# A screen of films with (010) faces for a chosen electron affinity

Calculations with PBE in VASP 6.6.1, performed for one candidate at a time, were used to find which of 14 films with (010) faces has an electron affinity of 3.046 eV, within 0.100 eV. As a starting point, the following table gives the band gap of each candidate from earlier calculations.

\begin{tabular}{lrrr}
\hline
candidate & crystal structure & film & band gap (eV) \\
\hline
ZrO2(010) & Pca2\_1 & 15.3 Å & 3.292 \\
ScAlB2N4(010) & – & 10 Å, Sc at the surface & 1.416 \\
Cu2GeS3(010) & Cc & 17.0 Å & 0.336 \\
GaIn4Sb5(010) & Cm & 9.3 Å & 0.667 \\
Bi2Sb2Te5Se(010) & Cm & 6.4 Å & 0.478 \\
TiO2(010) & Pbcn & 11.2 Å & 2.593 \\
NaCuO2(010) & C2/m & 8.3 Å & 0.516 \\
Sc2TiSiO7(010) & Cm & 8.8 Å & 3.798 \\
SiGe(010) & Cm & 4.0 Å, H-capped & 2.028 \\
Al3Ga2Sb5(010) & Cm & 8.8 Å & 0.750 \\
Y2ScNbO7(010) & Cm & 9.6 Å & 3.677 \\
SiGeSn(010) & Cm & 4.2 Å, H-capped & 1.841 \\
MgBe3O4(010) & Cm & 4.3 Å & 3.562 \\
YTaPb2O6(010) & Amm2 & 6.2 Å & 3.303 \\
\hline
\end{tabular}

Guided by earlier results for films with (010) faces, candidates were chosen on the basis that a larger band gap mostly goes with a smaller electron affinity among them.

With Al3Ga2Sb5(010) as the first candidate, the electron affinity is 3.980 eV.

With the value above the target, we turned to SiGe(010), whose band gap is larger at 2.028 eV, giving 3.018 eV.

This crystal is therefore the one sought, and the search ended after two runs.